The task is to find the biaxial strain in the (100) plane at which the minimum direct gap of AlGaAsP (Pmm2) reaches 2.28 eV, within 0.01 eV. We answer this with QSGW calculations in VASP. All structures were first relaxed with PBEsol and then used as they were. Only the settings 0, +0.75, +1.5 and +2.25 % can be used for runs.

A first run at +1.5 % yields 2.23 eV.

The value is too low. With only one run we cannot tell the direction, so we try +2.25 % next and get 2.17 eV.

The linear estimate from the last two runs is about +0.88 %, so the next run is at +0.75 %, the nearest available setting. It gives 2.28 eV.

The result is within the tolerance, which ends the search.